# Finding the strain along [001] under uniaxial stress that gives Ni4Si3Ge (Pm) the wanted volume per atom

Using PBE in VASP, we search for the strain along [001] under uniaxial stress that gives Ni4Si3Ge (Pm) a volume per atom of 12.567 Å³, within 0.005 Å³. Calculations were possible only at -0.8, 0, +0.8 and +1.6 %.

Starting with +1.6 %, we get 12.663 Å³.

The value so far is too high. Since stretching a crystal usually gives it more volume, the next setting should lie on the side that corrects this, so we try +0.8 %, which gives 12.636 Å³.

The straight line through the last two points meets the target at roughly -1.24 %. At -0.8 %, the closest available setting, the result is 12.565 Å³.

Since the result now agrees with the target within the tolerance, no further runs are needed.